**Finding a crystal with a set ionisation energy among films with (110) faces that contain arsenic**

The task is to pick out, from 8 films with (110) faces that contain arsenic, a crystal whose ionisation energy is 5.34 eV within 0.03 eV. Candidates are run one after another with PBE in GPAW.

The candidates and their mean nearest-neighbour distances, known from earlier runs:

```
candidate       crystal structure                     film  mean nearest-neighbour distance (Å)
AlAs(110)             zinc blende                   12.2 Å                               2.4652
TlAs(110)             zinc blende                    6.7 Å                               2.7317
Li3As(110)                  Fm-3m                   19.5 Å                               2.6035
GaAs(110)             zinc blende                   18.3 Å                               2.4869
Cd2As2O7(110)                C2/m                   11.1 Å                               1.8183
Al5Sb2As3(110)                  –  10 Å, Sb at the surface                               2.4886
Ga2AsN(110)                     –    8 Å, N at the surface                               2.1323
LiMgAs(110)          half-Heusler                    8.8 Å                               2.6276
```

Past results for films with (110) faces that contain arsenic: where the mean nearest-neighbour distance is larger, the ionisation energy is mostly lower. Choosing candidates on that basis.

The first crystal calculated is Al5Sb2As3(110), giving 4.72 eV.

Too low, so next a crystal with a smaller mean nearest-neighbour distance: AlAs(110) (mean nearest-neighbour distance 2.4652 Å), which gives 5.32 eV.

This is the crystal sought (target 5.34 eV). Search stopped after two runs.